Target: a density of 6.9 g/cm³ ± 0.1 g/cm³ for Zn3TeC (Pmmm). Parameter varied: pressure. Method: LDA, VASP. The protocol allows calculations at 0, 4, 8 and 16 GPa and at no intermediate or further settings.

Run 1, at 0 GPa, gives 6.7 g/cm³. The current result is too low. It is known that pressure raises the density, so the search moves to 8 GPa, where the value is 7.2 g/cm³. Drawing a straight line through the two latest results puts the target near 3.2 GPa, so the next run is at 4 GPa. It gives 7.0 g/cm³. This meets the target of 6.9 g/cm³: at 4 GPa the result is 7.0 g/cm³, after three runs in all.

The following table lists the runs in full, in the order in which they were done.

| pressure (GPa) | density (g/cm³) |
|---|---|
| 0 | 6.7 |
| 8 | 7.2 |
| 4 | 7.0 |